The search covers 16 crystals of two elements. Sought: a transverse speed of sound of 2.308 km/s within 0.100 km/s, calculated with GFN1-xTB in tblite 0.8.0, one candidate per run.

The table gives the known mean atomic mass of each candidate.

```
candidate    structure  mean atomic mass (u)
TaW7              P2/m                183.48
Si3Sn7             R3m                 91.52
BP         zinc blende                 20.89
Si5Sn             P2/m                 43.19
Si7Sn            P-43m                 39.41
BeSe       zinc blende                 43.99
GeSn              P3m1                 95.67
InP               R-3m                 72.90
CuI           wurtzite                 95.22
Si3Ge7              Cm                 59.27
SiC         I2_12_12_1                 20.05
Nb7Au            Im-3m                105.91
SiGe7             Amm2                 67.06
Si3Sn              R3m                 50.74
Ge7Sn           Pmn2_1                 78.39
Si7Sn               Pm                 39.41
```

Earlier results for crystals of two elements show that a higher mean atomic mass mostly goes with a lower transverse speed of sound. This guides the choice of the next candidate.

Run 1: Si3Ge7. Result 2.977 km/s.

The result is too high. The next candidate is Ge7Sn, with a higher mean atomic mass of 78.39 u. It gives 2.338 km/s.

This crystal meets the target within tolerance, found after two runs. End of search.